At which pressure does TiAl3CuPt (Amm2) have a lattice parameter a of 3.872 Å, within 0.003 Å? We answer this question with PBEsol calculations in SIESTA. The calculations are possible at 0, 1.5, 3 and 6 GPa and at no other setting.

We begin with a run at 0 GPa, which gives 3.892 Å.

So far the result is too high. We know that pressure usually shortens the lattice parameters. This points to 3 GPa, which yields 3.866 Å.

Since the results at 0 GPa and 3 GPa bracket the target, we choose 1.5 GPa, which lies between them, and obtain 3.879 Å.

The search ends here without a setting that works. Between 1.5 GPa and 3 GPa the result crosses 3.872 Å, but both values fall outside the tolerance. Of the two, 3 GPa comes closest with 3.866 Å. A straight line between them hits the target at roughly 2.3 GPa.

The following table summarises each run of this search in the order it takes place.

\begin{tabular}{lr}
\hline
pressure (GPa) & a (Å) \\
\hline
0 & 3.892 \\
3 & 3.866 \\
1.5 & 3.879 \\
\hline
\end{tabular}